Using VASP 6.6.1 with PBE+U, the workflow calculates the volume per atom of 12 crystals that contain rubidium one by one until it finds a value of 19.6 Å³, within 0.3 Å³.

Each candidate's mean atomic mass is already known and serves as a guide. The values are listed below.

```
candidate             mean atomic mass (u)
Rb2KFe2O4 (Cmcm)                        43
RbTi3CrO8 (Cm)                          31
Rb2Mn3SnO9 (P6_3/m)                     40
Rb4CdCo3F12 (P1)                        43
Rb3KMn2F12 (P-4m2)                      35
RbGdSiS4 (P2_1)                         57
Rb3GdB2O6 (Pnnm)                        44
Rb4MnNi3F12 (R-3m)                      40
Rb2Ni2Sb2O7 (P-3m1)                     50
Rb3Fe2CoF9 (P4/mmm)                     40
Rb2KCrF6 (Fm-3m)                        38
Rb2Co2Ag4O5 (P2_1/c)                    62
```

The choice is guided by earlier results for crystals that contain rubidium, where the volume per atom is mostly larger when the mean atomic mass is higher. The search starts with Rb3KMn2F12, and the calculation gives 17.8 Å³. The result falls short of the target, so the search moves to Rb2Mn3SnO9, whose mean atomic mass of 40 u is higher. It gives 16.9 Å³. Contrary to the rule of thumb, Rb2Mn3SnO9 lands further from the target, so the mean atomic mass cannot be the only factor. The search goes on. With the last result too low, Rb3GdB2O6 is chosen next for its higher mean atomic mass of 44 u. Its calculation gives 16.5 Å³. Here the rule of thumb fails: Rb3GdB2O6 moves the result away from the target, showing that the mean atomic mass alone does not determine it. The workflow continues with another candidate. Since the result lies below the target, a crystal with a higher mean atomic mass is taken next: Rb2Ni2Sb2O7, at 50 u, which gives 19.7 Å³. Since the result lies within the tolerance around the target of 19.6 Å³, this crystal is the one sought, and the search is complete.